### Selection among crystals of space group P6/mmm by product of resistivity and mean free path

Among 9 crystals of space group P6/mmm, we seek a crystal whose product of resistivity and mean free path equals 11.579 ×10⁻¹⁶ Ω m² to within 0.700 ×10⁻¹⁶ Ω m². Candidates are calculated one after the other with PBEsol, using the unnamed code.

The volume per atom of each candidate is known from earlier calculations and is listed in the following table.

| candidate | volume per atom (Å³) |
|---|---|
| CsAu2 | 31.910 |
| YC2 | 9.655 |
| TaC2 | 8.895 |
| LaAg3B2 | 15.502 |
| PtSn | 20.649 |
| VB2 | 7.663 |
| KAu2 | 27.444 |
| NbP2 | 14.363 |
| BaAu5 | 21.383 |

Earlier results for crystals of space group P6/mmm show that those with a larger volume per atom mostly have a larger product of resistivity and mean free path. This guides the choice of the next candidate.

Starting with CsAu2, one obtains 29.869 ×10⁻¹⁶ Ω m².

The value lies above the target. Choosing a smaller volume per atom, the next candidate is NbP2 at 14.363 Å³, giving 5.639 ×10⁻¹⁶ Ω m².

A linear estimate from the last two results puts the target near a volume per atom of 18.665 Å³. The closest remaining candidate is PtSn, with 20.649 Å³, which yields 12.904 ×10⁻¹⁶ Ω m².

The result exceeds the target. The next candidate is therefore LaAg3B2, whose volume per atom is smaller at 15.502 Å³. Its result is 10.607 ×10⁻¹⁶ Ω m².

For the target of 11.579 ×10⁻¹⁶ Ω m², the required volume per atom lies between 15.502 Å³ and 20.649 Å³, as follows from the results collected and the rule applied in the search. No untried candidate has a volume per atom within these bounds, so the search closes with no match. The closest result was that of LaAg3B2, 10.607 ×10⁻¹⁶ Ω m².